Screening of single layers for a target electron affinity

For 12 single layers, the electron affinity is computed one by one with PBEsol using ABINIT, until a value of 2.72 eV within 0.09 eV is found. The calculations were performed on structures previously relaxed at the PBE level. For each candidate, the band gap from earlier calculations is given in the table below.

| candidate | band gap (eV) |
|---|---|
| BN | 4.60 |
| InSe | 1.34 |
| AlN | 2.93 |
| AgPb4ClO4 | 2.87 |
| WMoSe4 | 1.47 |
| InBr | 2.33 |
| InS | 1.59 |
| InI | 2.07 |
| CuI | 2.04 |
| InTe | 1.28 |
| PtTe2 | 0.73 |
| PtS2 | 1.71 |

The choice is guided by earlier results for single layers, in which the electron affinity is mostly smaller where the band gap is larger.

A first calculation is made for PtTe2, giving 4.10 eV.

As the value lies above the target, CuI is selected, having a larger band gap of 2.04 eV. It gives 2.75 eV.

The search is ended here, since this crystal is the one sought. It was found after two runs.